## How to tune the volume per atom of Pt2TeSeS2 (C2/m) through the strain along [010] under uniaxial stress

At which strain along [010] under uniaxial stress does the volume per atom of Pt2TeSeS2 (C2/m) reach 21.838 Å³? We allow a tolerance of 0.020 Å³ and find the answer with r2SCAN+D3(BJ) calculations in VASP. The settings available to us are limited to -1, -0.5, 0, +0.5 and +1 %, so the search has to stay within these values.

We begin at 0 %. This first run gives 21.774 Å³. So far the value is too low. To learn which way to move, we need a second point, and we take it at +1 %. The result is 21.585 Å³.

If we draw a straight line through the last two results, it meets the target at roughly −0.34 %. We take the closest available setting, −0.5 %, and get 21.841 Å³. We have reached 21.838 Å³ within the tolerance, and the search ends here.